Which of these 12 crystals of space group P3m1 that contain sulfur has a longitudinal speed of sound of 3.186 km/s, within 0.050 km/s? To find out, we calculate the longitudinal speed of sound candidate by candidate, with MACE-MPA-0 in MACE.

From earlier calculations, the mean nearest-neighbour distance of each candidate is already known. The values are listed below.

| candidate | mean nearest-neighbour distance (Å) |
|---|---|
| Mg3HgSe2S2 | 2.540 |
| Cd4Te2SeS | 2.722 |
| ScAgSO | 2.248 |
| Cd3HgSeS3 | 2.598 |
| Zn8TeSe3S4 | 2.408 |
| LiInS2 | 2.433 |
| CdHgSeS | 2.616 |
| Zn4Te2SeS | 2.513 |
| ZnCd2S3 | 2.462 |
| Mg2ZnS3 | 2.409 |
| Hg4Te2SeS | 2.740 |
| Zn5HgTeS5 | 2.408 |

Among crystals of space group P3m1 that contain sulfur, a larger mean nearest-neighbour distance has mostly gone together with a lower longitudinal speed of sound in earlier results. This helps us decide which candidate to try next. The calculation for ZnCd2S3 comes first and gives 4.209 km/s. The result is above the target. We therefore choose a candidate with a larger mean nearest-neighbour distance, namely Cd3HgSeS3 at 2.598 Å, and obtain 3.497 km/s. From a linear estimate based on the last two runs, the target should lie at a mean nearest-neighbour distance near 2.657 Å. The closest candidate left is CdHgSeS, with 2.616 Å. Its result is 3.169 km/s. That matches the target of 3.186 km/s, so this is the crystal we wanted, and the search is complete after three runs.